**On the pressure required for a given volume per atom of Sc2GaN3 (Immm)**

The aim is to find the pressure at which the volume per atom of Sc2GaN3 (Immm) equals 10.485 Å³, within a tolerance of 0.040 Å³. The calculations use PBEsol in CP2K. The set of settings at which calculations were possible is limited to 0, 5, 10 and 20 GPa.

A first run is made at 0 GPa, giving 10.722 Å³. The value obtained so far is too high. Since pressure lowers the volume per atom, the next run uses 10 GPa, which gives 10.264 Å³. A straight line through the preceding two runs meets the target at approximately 5.2 GPa. Since 5 GPa is the nearest setting available, the calculation is made there, giving 10.479 Å³. With this result inside the tolerance, the search is complete after three runs.